Setting the Fermi velocity of AlRu (CsCl type) by strain along [110] under uniaxial stress

We want the strain along [110] under uniaxial stress at which AlRu (CsCl type) has a Fermi velocity of 5.49 ×10⁵ m/s, give or take 0.01 ×10⁵ m/s. I used WC+SOC in FLEUR to find it. I took structures that had already been relaxed with PBE. I can only run it at -2.4, -1.2, 0, +1.2 and +2.4 %.

The first run, at 0 %, gives 5.44 ×10⁵ m/s.

That is too low. One run doesn't show which way to go, so I made a second one at −2.4 %. It gives 5.49 ×10⁵ m/s. This is close enough to 5.49 ×10⁵ m/s. The search ends after two runs.